### Selecting from films with (110) faces by ionisation energy

The aim is to find which of 12 films with (110) faces has an ionisation energy of 9.12 eV, to within 0.10 eV. The ionisation energy is calculated for one candidate at a time with PBE0@PBE in GPAW. These calculations start from structures that had already been relaxed with PBEsol.

For reference, the table below lists the band gap of every candidate from previous calculations.

```
candidate,crystal structure,film,band gap (eV)
ZnTe(110),zinc blende,13.0 Å,3.287
CdS(110),zinc blende,10.4 Å,3.223
BN(110),–,"8 Å, B at the surface",4.603
In2Si2O7(110),C2/m,15.6 Å,4.914
In2SbAs(110),–,"9 Å, Sb at the surface",1.861
ZnS(110),zinc blende,13.3 Å,4.293
BAs(110),zinc blende,6.8 Å,1.845
InP(110),zinc blende,6.2 Å,1.805
Pb3TeSe2(110),I4/mmm,6.2 Å,2.060
In2BN3(110),–,"11 Å, B at the surface",1.384
GaP(110),zinc blende,13.5 Å,2.242
GaAlN2(110),P4/mmm,6.2 Å,2.314
```

Among films with (110) faces, a larger band gap has mostly gone with a higher ionisation energy in earlier results. The search uses this to pick the next candidate.

The first candidate is GaP(110), with an ionisation energy of 6.08 eV.

This is too low, so a crystal with a larger band gap is tried next: In2Si2O7(110), whose band gap is 4.914 eV. It gives 9.06 eV.

With 9.06 eV, In2Si2O7(110) meets the target of 9.12 eV. This required two runs in all.